Which of the crystals of space group P3m1 has the volume per atom we need

Among 9 crystals of space group P3m1, the aim was to find one whose volume per atom is 23.0 Å³, give or take 0.3 Å³. Each candidate was calculated in turn with rev-vdW-DF2, using VASP.

Here are the candidates with their mean atomic mass, which we already know:

```
candidate   mean atomic mass (u)
Mn2PBr                        55
Pt2Sn2Se7S                   101
NbCrSe2S2                     61
Cd2SnTe2Se                   113
Ta2NbReS8                     75
Ta2NbReSe8                   106
TaMo3Te7Se                   120
Ta2NbReTe8                   138
SiSn4C3                       67
```

Past results for crystals of space group P3m1 show the mean atomic mass and volume per atom rising together for the most part, with a higher mean atomic mass generally meaning a larger volume per atom. That shaped the order of the search.

For NbCrSe2S2, the first candidate, the volume per atom came out as 18.9 Å³. Being below the target, this pointed towards a higher mean atomic mass, so I took Pt2Sn2Se7S next, with a mean atomic mass of 101 u, and got 22.9 Å³. So this is the crystal in question, and the search ended after two runs.